### Finding the biaxial strain in the (001) plane at which Mn5CdSe (P4/mmm) reaches a target maximum atomic spin moment

Which biaxial strain in the (001) plane gives Mn5CdSe (P4/mmm) a maximum atomic spin moment of 3.21 μB? We accept results within 0.01 μB. The calculations use VASP with PBEsol. Only a fixed set of settings can be used. These are -1.6, -0.8, 0, +0.8 and +1.6 %.

Our first calculation is at 0 %. It yields 3.17 μB. This is too low. One run does not show which way to go, so we try +1.6 %. It gives 3.24 μB.

The linear estimate from the last two runs is about +0.91 %. The closest setting we can use is +0.8 %. There the result is 3.20 μB. That is within the tolerance, so the search stops here.

Each run is shown below, in the order in which it was made.

```
strain (%)	max. spin moment of an atom (μB)
0	3.17
1.6	3.24
0.8	3.20
```